**GaAs (zinc blende): pressure needed for a chosen minimum direct gap**

For GaAs (zinc blende), the pressure is varied until the minimum direct gap is 0.63 eV within 0.03 eV. Each run is a PBEsol calculation in VASP. The settings open to us are limited to 0, 2, 4 and 6 GPa.

A first calculation at 0 GPa yields 0.43 eV.

First run at an end of the range: too low. Remaining settings all lie on one side, and 2 GPa is next, with 0.63 eV.

The search ends with this run, as the result lies within the tolerance.